# Strain normal to the plane of GaInAsN (P3m1) as a function of biaxial strain in the (11-20) plane

The question is which biaxial strain in the (11-20) plane brings the strain normal to the plane of GaInAsN (P3m1) to −0.8 %, with a tolerance of 0.1 %. It is answered with PBEsol calculations in SIESTA. Only the following settings can be computed: -1, -0.5, +0.5 and +1 %.

The search begins at +0.5 %, which gives −0.4 %. The value so far is too high. Since a crystal that is stretched in a plane usually gets thinner across it, the next setting is +1 %, which gives −0.9 %. This run is within the tolerance. No further settings are tried.